The effective hole mass of GaAlN2 (P3m1) as a function of biaxial strain in the (0001) plane

The task is to find the biaxial strain in the (0001) plane at which GaAlN2 (P3m1) has an effective hole mass of 0.70 mₑ, to within 0.01 mₑ. The calculations use PBE in VASP. The choice of settings is limited to -1, 0, +1 and +2 %.

A first run at 0 % returns 0.68 mₑ. The result falls short of the target. A second run at -1 % is needed to see the trend, and it yields 0.67 mₑ. Fitting a straight line to the last two results puts the target near +2.0 %. The run at +2 %, the nearest setting, gives 0.76 mₑ. Between 0 % and +2 % the target must be reached, so +1 % comes next. It gives 0.71 mₑ. This meets the target of 0.70 mₑ within the tolerance, and the search stops.

The table below lists all runs described above, in the order in which they were made.

| strain (%) | hole mass (mₑ) |
|---|---|
| 0 | 0.68 |
| -1 | 0.67 |
| 2 | 0.76 |
| 1 | 0.71 |